Which of these 14 crystals that contain chromium reaches a density of 9.400 g/cm³ within 0.200 g/cm³? Running them in turn with MACE-MPA-0 in MACE 0.3.16. Mean atomic mass for all candidates, known beforehand:

| candidate | mean atomic mass (u) |
|---|---|
| Ti4CrAlN2 (P-6m2) | 37.31 |
| CrMo3 (Fm-3m) | 84.96 |
| K2CrTlF6 (Fm-3m) | 44.86 |
| ScCrO3 (R3c) | 28.99 |
| CrFeCN (P3m1) | 33.46 |
| TiCrCuS4 (Imma) | 41.66 |
| TaNbCr4 (P6_3mc) | 80.31 |
| CrAlCoSb (P2_1) | 64.92 |
| ZnCr6GeC2 (P4/mmm) | 47.40 |
| CrAuSe2 (P-3m1) | 101.73 |
| ScCrH2 (Pmmm) | 24.74 |
| TiCr3Si4 (R3) | 39.52 |
| Cr3PtN (Pm-3m) | 73.02 |
| CrSb2 (Pnn2) | 98.51 |

Earlier results on crystals that contain chromium: mean atomic mass and density mostly rise together. A higher mean atomic mass usually means a higher density. This guides which candidate to try. First candidate: CrAlCoSb. Density: 7.271 g/cm³. Under target, so higher mean atomic mass next. Candidate CrMo3, mean atomic mass 84.96 u. Result: 9.608 g/cm³. From the last two results, a straight line points to a mean atomic mass of about 83.18 u. Ran TaNbCr4 (80.31 u): 9.494 g/cm³. So this crystal meets the target of 9.400 g/cm³. Search finished after three runs.